# Dependence of the minimum direct gap of Al2GaAs3 (I-4m2) on biaxial strain in the (001) plane

The biaxial strain in the (001) plane at which the minimum direct gap of Al2GaAs3 (I-4m2) reaches 0.92 eV, within 0.02 eV, is sought by calculations with PBEsol in GPAW. Structural relaxation had been carried out separately, with PBE, prior to these calculations. Runs are restricted to -2, -1, 0, +1 and +2 %.

The initial calculation is performed at 0 % and yields 1.06 eV.
The value exceeds the target. Since the direction is not known from a single run, a second run is made at +1 %, giving 0.92 eV.
This is within the tolerance, and the search ends after two runs.